The question here is which of 8 films with (001) faces has an electron affinity of 4.66 eV, within 0.20 eV, with the electron affinity calculated for one candidate at a time at the vdW-DF-cx level in SIESTA. Structural relaxation preceded the calculations and was performed with PBEsol.

Earlier calculations provide the band gap for every candidate, as summarised below.

```
candidate	crystal structure	film	band gap (eV)
ZrTiO4(001)	P2_1	10.1 Å	2.7
La2O3(001)	P-3m1	12.1 Å	4.0
Al4GeO8(001)	C2/m	15.1 Å	1.9
RbCl(001)	rock salt	16.3 Å	5.3
ZrGeO4(001)	I4_1/a	7.9 Å	3.9
RhAsTe(001)	P2_13	6.2 Å	0.3
Ba2ZrO4(001)	I4/mmm	13.4 Å	2.9
HfO2(001)	Pbca	5.0 Å	3.2
```

Since earlier results for films with (001) faces show that those with a larger band gap mostly have a smaller electron affinity, the band gap of each candidate offered a guide to where its electron affinity would lie. The first candidate is RbCl(001), whose electron affinity comes out as 0.57 eV. The value lies below the target, which points to a candidate whose band gap is smaller. For ZrTiO4(001), with 2.7 eV, the result is 1.53 eV. Since the target is undershot, the next candidate is RhAsTe(001), whose band gap is smaller at 0.3 eV, and it returns 4.46 eV. The crystal thus satisfies the requirement, and the search concluded after three runs.